Using SevenNet-0 in SevenNet, runs on FeCo3 (C2/m) are made at several values of biaxial strain in the (001) plane until the in-plane stress comes to −4.558 GPa, within 0.400 GPa. Only the settings -2.4, -1.2, +1.2 and +2.4 % were available for the calculations.

The series began at −1.2 %, with a result of −2.095 GPa. Given that more stretching needs more tensile stress, a value that is too high indicates on which side the next setting should lie. Accordingly, −2.4 % was chosen and gave −4.353 GPa. The target is thus met within the tolerance, and the search concludes.